### Which of the crystals with the Heusler structure has the shear modulus we are after?

Which of 10 crystals with the Heusler structure has a shear modulus of 42.4 GPa, within 0.8 GPa? We calculate the shear modulus with PET-OMAD-S in UPET 0.3.1, one candidate at a time.

From earlier calculations we already know the mean nearest-neighbour distance of every candidate. Here they are:

```
candidate,mean nearest-neighbour distance (Å)
TiZnAg2,2.7315
ScInNi2,2.6778
HfAlCu2,2.6577
HfInAu2,2.8967
Y2TlAg,3.1722
Cd2AgAu,2.8672
AgPd2Bi,2.8391
TiNbMo2,2.7381
LiZn2Ru,2.5656
ZrZnCu2,2.6513
```

Among crystals with the Heusler structure, earlier results show the shear modulus mostly falling as the mean nearest-neighbour distance rises: a larger mean nearest-neighbour distance usually means a lower shear modulus. This guides the search.

Starting with AgPd2Bi, we get a shear modulus of 22.6 GPa.

Too low. Next is LiZn2Ru, whose mean nearest-neighbour distance is smaller, at 2.5656 Å. Its result is 42.4 GPa.

This is within the tolerance, so this crystal is the one we were looking for.